**Screening films that contain silicon by work function**

Target: a work function of 4.20 eV, within 0.05 eV. The candidates are 11 films that contain silicon. We run PBEsol calculations in GPAW 26.7.0, one crystal after another. Earlier calculations give the mean nearest-neighbour distance of each candidate. The table below lists them.

\begin{tabular}{lrrr}
\hline
candidate & crystal structure & film & mean nearest-neighbour distance (Å) \\
\hline
SiGe2Pb(11-20) & R3m & 8.3 Å & 2.489 \\
W3Si5Ge(100) & Fmm2 & 9.1 Å & 2.525 \\
ZrTaSi4(0001) & – & 9 Å, Zr at the surface & 2.576 \\
ZrTiSi2(100) & Pmn2\_1 & 5.6 Å & 2.487 \\
WSiC2(11-20) & R3m & 9.3 Å & 1.898 \\
ZrSi2(001) & Cmcm & 9.1 Å & 2.528 \\
Ta5Si4Ge6(0001) & – & 11 Å, Si at the surface & 2.578 \\
YAlSi(100) & Cmcm & 6.0 Å & 2.693 \\
TiPdSi2(110) & Pmc2\_1 & 8.8 Å & 2.457 \\
NiRuSiGe(001) & P2\_1 & 9.4 Å & 2.355 \\
NiRuSi2(001) & P2\_1 & 13.7 Å & 2.362 \\
\hline
\end{tabular}

The choice is guided by earlier results for films that contain silicon. They show that a larger mean nearest-neighbour distance mostly comes with a smaller work function.

First up is TiPdSi2(110), with a work function of 4.55 eV.

Above target. The next choice is Ta5Si4Ge6(0001), with a larger mean nearest-neighbour distance of 2.578 Å. Its result is 4.39 eV.

Since the value is too high, we look for a larger mean nearest-neighbour distance. YAlSi(100) has 2.693 Å. It gives 3.49 eV.

After three runs, the search ends without a match. The results point to a mean nearest-neighbour distance between 2.578 Å and 2.693 Å for the wanted crystal. No candidate left to try has a mean nearest-neighbour distance in that window. The nearest value came from Ta5Si4Ge6(0001), with 4.39 eV.